### Screening of crystals that contain yttrium for a target shear modulus

Which of 13 crystals that contain yttrium has a shear modulus of 49.6 GPa, within 5.0 GPa, is examined here with PET-MAD-S 1.6 in UPET, the shear modulus being calculated for one candidate at a time. Earlier calculations provide the volume per atom for each candidate, as summarized below.

| candidate | structure | volume per atom (Å³) |
|---|---|---|
| RbY2CuS4 | Cmcm | 23.5 |
| YSc2AlN4 | I4/mmm | 11.6 |
| LaYCF | R3m | 18.1 |
| YCd2Ge2 | P-3m1 | 23.2 |
| Y3AlCdS7 | P6_3 | 21.3 |
| Y2ScAlN4 | R3m | 12.2 |
| YCu | CsCl type | 20.8 |
| Y2GaInN4 | P4/mmm | 13.2 |
| Y2AlIn5 | I4/mmm | 23.6 |
| BaCaY2Mg8 | P3m1 | 28.6 |
| YSc4AlN6 | P2/m | 11.4 |
| YSc2InN4 | I-4m2 | 12.6 |
| CsYCdN2 | P-4m2 | 24.9 |

Earlier results indicate that, within crystals that contain yttrium, the shear modulus mostly falls as the volume per atom rises: those with a larger volume per atom have a lower shear modulus. The search was directed on this basis. A value of 32.8 GPa is found for the first candidate, YCu. The value is too low, and LaYCF, having a smaller volume per atom of 18.1 Å³, is therefore examined. It gives 50.9 GPa. This crystal meets the target within the tolerance and is thus the one being looked for.